At what thickness of a film with (111) faces does FeSi2 (fluorite) attain a mean nearest-neighbour distance of 2.271 Å, to within 0.001 Å? Calculations with MACE-MPA-0 in MACE are used to answer this. Calculations are available only at the following settings: 6.2, 9.3, 12.4 and 15.6 Å.

The first run, at 9.3 Å, gives 2.281 Å. The result lies above the target. To establish which way to proceed, the calculation is repeated at 6.2 Å, with the result 2.271 Å. With this result inside the tolerance, the search is complete after two runs.